Matching a target minimum direct gap within a set of crystals that contain magnesium

Which of 10 crystals that contain magnesium has a minimum direct gap of 4.303 eV, to within 0.100 eV? To answer this, the minimum direct gap is calculated candidate by candidate with r2SCAN+D3(BJ), using VASP 6.6.1. The geometries entering the calculations had been obtained earlier by relaxation with r2SCAN.

To guide the search, we use the mean atomic mass, which is known for each candidate and is shown below.

```
candidate             mean atomic mass (u)
Mg6TeSe3S2 (P3m1)                     47.9
MgZnO2 (Cm)                           30.4
MgGeAsP (I2_12_12_1)                  50.7
MgZn2Se3 (P-3m1)                      65.3
MgZn2S3 (P-3m1)                       41.9
MgBe3O4 (I-42m)                       14.4
Mg2GeO4 (P-3m1)                       26.5
MgZn2O3 (P-3m1)                       33.8
MgS (P6_3mc)                          28.2
MgAlInO4 (Imma)                       32.9
```

For crystals that contain magnesium, earlier results indicate that a higher mean atomic mass mostly comes with a smaller minimum direct gap, so the next candidate is picked accordingly.

We begin with MgGeAsP, and the calculation gives 1.636 eV. Since the result lies below the target, we turn to a crystal with a lower mean atomic mass, namely MgS at 28.2 u. It gives 4.158 eV. By a straight line through the last two results, the target lies near a mean atomic mass of 26.9 u. Mg2GeO4 comes closest among the rest (26.5 u) and gives 4.275 eV. This lies within the tolerance around the target of 4.303 eV, so this crystal is the one sought, found after three runs.